At which biaxial strain in the (001) plane does the mean nearest-neighbour distance of Nb3VO8 (P2/m) come to 1.9824 Å, within 0.0005 Å? This was determined from PBE calculations performed in VASP 6.6.1. Runs are available at -4.5, -3, -1.5 and 0 % and at no other settings.

At 0 %, the initial run gave a value of 1.9931 Å.

The next setting, -1.5 %, was selected on physical grounds: the value so far was too high, and stretching a crystal usually moves its atoms apart. This run gave 1.9878 Å.

From a linear estimate through the last two runs, the target should be reached at roughly -3.0 %. At -3 %, the closest accessible setting, the value was 1.9835 Å.

The change was in the correct direction but insufficient, and we therefore proceeded to -4.5 %, which yielded 1.9809 Å.

Although the target of 1.9824 Å is bracketed by the results for -4.5 % and -3 %, two neighbouring settings, neither lies within the tolerance, so the search stops without a match. The closest result is 1.9835 Å, obtained with -3 %. Interpolating linearly, the target would be reached at roughly -3.6 %.

The table below lists all runs described above in the order in which they were carried out.

| strain (%) | mean nearest-neighbour distance (Å) |
|---|---|
| 0 | 1.9931 |
| -1.5 | 1.9878 |
| -3 | 1.9835 |
| -4.5 | 1.9809 |